Search of crystals of four elements for a given transverse speed of sound

Target: transverse speed of sound of 4.8 km/s, tolerance 0.1 km/s, among 9 crystals of four elements. Transverse speed of sound is computed per candidate, using PET-MAD-S 1.6 in UPET. Known mean atomic mass for each candidate:

```
candidate          mean atomic mass (u)
Cd2HgTe2S (P3m1)                 118.78
Al4B2P5N (P1)                     24.87
Ru2Mo2As3C (P3m1)                 78.85
Nb2VCN2 (P3m1)                    46.13
HfTa2SiC4 (P3m1)                  77.06
AlGaSbP (Cm)                      62.36
HfTi5CN5 (Cm)                     41.66
Si3Ge5SnPb (P1)                   77.33
HfNb3Si2Ge2 (Pm)                  82.33
```

Guide for the selection: in earlier results for crystals of four elements, mean atomic masses and transverse speeds of sound mostly move in opposite directions. First candidate: Ru2Mo2As3C. Transverse speed of sound: 2.7 km/s. This lies below the target. A crystal with a lower mean atomic mass is tried next: HfTi5CN5, at 41.66 u. The result is 4.8 km/s. This crystal is the one the search was looking for.